Among 12 crystals that contain scandium, which has a band gap of 3.99 eV? We accept a deviation of 0.20 eV. The band gap comes from PBE calculations in GPAW, one candidate at a time. All crystal structures had been relaxed with LDA before these calculations. We already have the mean atomic mass for all candidates. The table lists it.

| candidate | structure | mean atomic mass (u) |
|---|---|---|
| Sc3PO7 | R3m | 25.3 |
| ScTaSi2O8 | I-4m2 | 34.2 |
| ScGa2InO6 | R3 | 39.5 |
| ScSbTe3 | C2 | 109.9 |
| Sc2ZrHfIn2Co4 | Amm2 | 82.5 |
| ScGeSbTe4 | I-4m2 | 107.1 |
| ScInN2 | C2/m | 46.9 |
| YSc2N3 | I4/mmm | 36.8 |
| NaScO2 | R-3m | 25.0 |
| Sc3In2N5 | Immm | 43.5 |
| ScAlN2 | Cm | 25.0 |
| ScGa3O6 | R3 | 35.0 |

Earlier results on crystals that contain scandium show mean atomic mass and band gap moving in opposite directions in most cases. So a higher mean atomic mass points to a smaller band gap.

First comes Sc3In2N5, with a result of 1.02 eV. The value is too low. Next comes NaScO2, whose mean atomic mass is lower, at 25.0 u. It gives 4.12 eV. That matches the target of 3.99 eV. The search ends here.